# Which of the films that contain tungsten has the density of states near the Fermi level I want?

Using r2SCAN+SOC in the unnamed code, I searched 10 films that contain tungsten for a density of states near the Fermi level of 0.79 states/eV per atom, within 0.01 states/eV per atom, one calculation at a time. For each candidate, the mean nearest-neighbour distance is known from earlier calculations. Here are the values.

| candidate | crystal structure | film | mean nearest-neighbour distance (Å) |
|---|---|---|---|
| Zr2WSi2(100) | P4/mbm | 13.3 Å | 2.5732 |
| Ta4W(100) | I4/m | 10.9 Å | 2.7355 |
| W3Mo(010) | Cmmm | 4.5 Å | 2.5943 |
| Ti2ReWSi2(10-10) | – | 8 Å, W at the surface | 2.4900 |
| Ta3WMo2(110) | P4/mmm | 9.0 Å | 2.7287 |
| WB3(10-10) | R-3m | 6.0 Å | 1.8028 |
| NbW(010) | Cmmm | 9.0 Å | 2.7310 |
| Nb2W(001) | I4/mmm | 9.7 Å | 2.7468 |
| Ta8W(100) | I4/mmm | 19.6 Å | 2.7791 |
| WGe2(101) | I4/mmm | 6.1 Å | 2.6398 |

In earlier results for films that contain tungsten, a larger mean nearest-neighbour distance is mostly paired with a higher density of states near the Fermi level. I used that pattern to decide which candidate to try. The first candidate is Ta4W(100), and its density of states near the Fermi level comes out as 0.99 states/eV per atom. The value is too high, so the next candidate has a smaller mean nearest-neighbour distance: Ti2ReWSi2(10-10), at 2.4900 Å, giving 0.79 states/eV per atom. That meets the target of 0.79 states/eV per atom, so this crystal is the one.